### Finding a crystal with a chosen volume per atom among crystals of space group Cm

Which of these 12 crystals of space group Cm has a volume per atom of 33.552 Å³, to within 0.800 Å³? To find out, we calculate the volume per atom for one candidate at a time, using PBE in the unnamed plane-wave code. The following table gives the mean atomic mass of each candidate. These values are known before the search begins.

| candidate | mean atomic mass (u) |
|---|---|
| Cs4NbBiBr3Cl9 | 77 |
| NiCu2Ru | 72 |
| MnZnS2 | 46 |
| NaZr2HO5 | 32 |
| La6MgPb | 133 |
| Mg2ZnCdTe4 | 92 |
| Al3In3Bi3AsP2 | 99 |
| Ge2Sn2C | 79 |
| LaTa2AlS8 | 65 |
| Hf3SnTeSe2S5 | 92 |
| Si2Ge2C | 43 |
| Cd6Te3Se2S | 104 |

Let us use what is already known about crystals of space group Cm. For these crystals, earlier results show that a higher mean atomic mass mostly comes with a larger volume per atom, and this helps us decide which candidate to try.

1. We begin the search with NaZr2HO5. The result is 13.180 Å³.
2. Too low. So the next pick has a higher mean atomic mass. Al3In3Bi3AsP2, with 99 u, gives 30.186 Å³.
3. If we draw a straight line through the last two results, it reaches the target at a mean atomic mass of roughly 112 u. The closest remaining candidate is Cd6Te3Se2S (104 u), which gives 32.164 Å³.
4. Since the value is too low, a crystal with a higher mean atomic mass is chosen next. This is La6MgPb, with 133 u, and it gives 34.048 Å³.

This lies close enough to 33.552 Å³, so the search ends with this crystal after four runs.